Runs with PBE in VASP are used to find the pressure at which the lattice parameter a of WSnO5 (Pm) equals 3.7012 Å within 0.0080 Å. Calculations are available only at the following settings: 0, 4, 8, 12 and 16 GPa.

Starting at 4 GPa, the run gives 3.7739 Å. So far the result is too high. It is known that pressure usually shortens the lattice parameters. The search therefore continues with 12 GPa and obtains 3.6980 Å. Here the result meets the tolerance, and the search ends. Exactly 3.7012 Å would follow at about 11.66 GPa, interpolated between the runs.